## Searching crystals of space group Cm that contain sulfur for a target band gap

The search covers 14 crystals of space group Cm that contain sulfur, looking for a band gap of 1.259 eV with a tolerance of 0.060 eV. Each candidate is calculated separately with PBE in GPAW. The crystal structures had been relaxed beforehand with PBEsol.

Each candidate comes with a known mean atomic mass, listed here.

| candidate | mean atomic mass (u) |
|---|---|
| Cd4Se3S | 89.83 |
| Cd6Te3SeS2 | 100.03 |
| Zn4Se3S | 66.31 |
| Hg6TeSe2S3 | 132.11 |
| Hg2SeS | 128.05 |
| Hg4Se3S | 133.92 |
| Mg2ZnHgS4 | 55.35 |
| ZnCd6S7 | 68.88 |
| Al2GaAu3S6 | 75.58 |
| Mg3Zn6Cd3Se8S4 | 65.10 |
| Cd6SeS5 | 76.14 |
| Bi3SbTe3S3 | 122.77 |
| Zn5HgTe5S | 99.80 |
| Tl3AsSe2S | 125.44 |

The choice is guided by earlier results for crystals of space group Cm that contain sulfur: in these, a higher mean atomic mass mostly comes with a smaller band gap.

Tl3AsSe2S comes first and gives 0.369 eV.

This is too low, so a crystal with a lower mean atomic mass is next: Cd6SeS5, with 76.14 u. It gives 1.035 eV.

Joining the last two points by a straight line gives about 59.56 u as the mean atomic mass for the target. Among those left, Mg2ZnHgS4 at 55.35 u is nearest, with a result of 1.589 eV.

A linear estimate from the last two results places the target near a mean atomic mass of 67.73 u. The closest remaining candidate is ZnCd6S7 (68.88 u), which yields 1.238 eV.

This is the crystal that matches 1.259 eV, found after four runs.